The aim is to find the strain along [100] under uniaxial stress at which Si2N2O (Cmc2_1) has a minimum direct gap of 7.516 eV, to within 0.020 eV. Each run uses PBE0@PBE in GPAW 26.7.0. The geometries come from an earlier relaxation with LDA. Only the settings -2, -1, 0, +1 and +2 % can be computed.

Run one is made at 0 % and gives 7.359 eV. The value is below the target, but the direction of change is not yet known. At +2 %, a second run gives 7.161 eV. A linear estimate from the last two results puts the target near -1.6 %. The closest setting available, -2 %, gives 7.518 eV. The search ends here, after three runs. The result is within the tolerance.